This section asks what pressure brings the lattice parameter a of Ti7C3N4 (I4mm) to 3.032 Å. A tolerance of 0.001 Å applies, and the calculations use LAK in VASP 6.6.1. The accessible settings are limited to 0, 1.5, 3 and 4.5 GPa.

At 0 GPa, the first calculation gives 3.048 Å. Because pressure usually shortens the lattice parameters, the search can respond to a value that is too high in a definite way. It continues with 3 GPa. That run gives 3.037 Å. A straight line through the last two runs reaches the target at about 4.4 GPa. The nearest available setting is 4.5 GPa, which gives 3.032 Å. This result is within the tolerance. No further run is needed.